Finding the thickness of a film with (0001) faces that sets the work function of WSn2 (P6_222)

Target: a work function of 4.24 eV ± 0.01 eV for WSn2 (P6_222). Setting varied: thickness of a film with (0001) faces. Method: r2SCAN in GPAW 26.7.0. Runs are available only at 5, 7.5, 10 and 12.5 Å.

Run 1 at 10 Å: 4.20 eV. Too low, but one run gives no direction. A second run at 7.5 Å yields 4.24 eV. The value falls inside the tolerance, and the search ends here.